In6Se5S (single layer): finding the biaxial strain in its plane that gives the wanted electron affinity

I looked for the biaxial strain in its plane that gives In6Se5S (single layer) an electron affinity of 4.386 eV, allowing 0.020 eV either way. The calculations use r2SCAN in VASP. The available runs cover -1, 0, +1 and +2 % and nothing in between.

I start at 0 % and get 4.266 eV. That is too low, and one run does not tell me which way to go, so I try +2 % next. It gives 4.524 eV. A straight line through the last two runs reaches the target at about +0.9 %. The nearest setting available is +1 %, which gives 4.395 eV. This result meets the target within the tolerance, and three runs were enough.